## Searching among crystals that contain calcium for a target minimum direct gap

Here we search 10 crystals that contain calcium for a minimum direct gap of 1.946 eV within 0.080 eV. We run vdW-DF-C09 calculations in SIESTA 5.4.2, one candidate after the other. The structures used here had already been relaxed with another method, r2SCAN. The table below lists the mean atomic mass of each candidate, which is already known.

| candidate | mean atomic mass (u) |
|---|---|
| BaCaSn2O6 (P4/mmm) | 51.1 |
| BaCaHf2O6 (Amm2) | 63.0 |
| Ca2ScTaO6 (P4/mmm) | 40.2 |
| CaLaAlO4 (I4mm) | 38.6 |
| CaHfAl2O6 (R32) | 36.9 |
| CaSn2PbO6 (P4/mmm) | 58.1 |
| BaCaTi2O6 (Amm2) | 36.9 |
| CaMgO2 (Pmmn) | 24.1 |
| Ba2CaTi3O9 (P-3m1) | 40.2 |
| CaZrAl2O6 (R32) | 28.1 |

The search is guided by a trend seen in earlier results for crystals that contain calcium, where a higher mean atomic mass mostly goes with a smaller minimum direct gap.

We start with BaCaTi2O6. Its minimum direct gap is 2.391 eV. The result is above the target, so the next candidate should have a higher mean atomic mass. We take Ca2ScTaO6, whose mean atomic mass is 40.2 u, and get 1.960 eV. This crystal is the one we were looking for, since its result lies within the tolerance of the target.